**Finding a crystal with a given surface energy among films with (11-20) faces**

Aim: among 13 films with (11-20) faces, find one with a surface energy of 0.559 J/m², within 0.040 J/m². Candidates are calculated one by one with MACE-MPA-0 in MACE.

Candidates and their mean nearest-neighbour distance from prior calculations:

```
candidate        crystal structure   film  mean nearest-neighbour distance (Å)
HfGaAu(11-20)                P-6m2  8.9 Å                               2.6968
CoPdSeO(11-20)                 R3m  4.8 Å                               2.0652
TiMnSb2(11-20)               P-3m1  8.0 Å                               2.7331
AgSnTeSe(11-20)                R3m  6.3 Å                               2.7640
HfTiN2(11-20)                P-6m2  7.4 Å                               2.0867
Zn3CdO4(11-20)                P3m1  5.0 Å                               1.9595
SrCd2SbP(11-20)               P3m1  4.5 Å                               2.7624
Mg4InSb(11-20)                R-3m  9.5 Å                               2.9020
Pb3Se2S(11-20)               P-3m1  6.5 Å                               2.9319
AlInO3(11-20)                  R3c  5.2 Å                               1.9258
GaCuO2(11-20)             P6_3/mmc  7.4 Å                               1.8783
ZnCdO2(11-20)                  R3m  5.1 Å                               1.9828
ZnInNiBi(11-20)               P3m1  6.4 Å                               2.5836
```

Earlier results for films with (11-20) faces show that a larger mean nearest-neighbour distance mostly goes with a lower surface energy. This guides the choice of the next candidate. Run 1: Mg4InSb(11-20). Result 0.477 J/m². Being below the target, this result points to a crystal with a smaller mean nearest-neighbour distance. AgSnTeSe(11-20), whose mean nearest-neighbour distance is 2.7640 Å, gives 0.296 J/m². Against the rule of thumb, AgSnTeSe(11-20) lands further from the target. The mean nearest-neighbour distance alone does not decide the result. Since the value is below the target, ZnInNiBi(11-20) follows, with its smaller mean nearest-neighbour distance of 2.5836 Å. It gives 0.586 J/m². That matches the target within tolerance. The search ends with this crystal.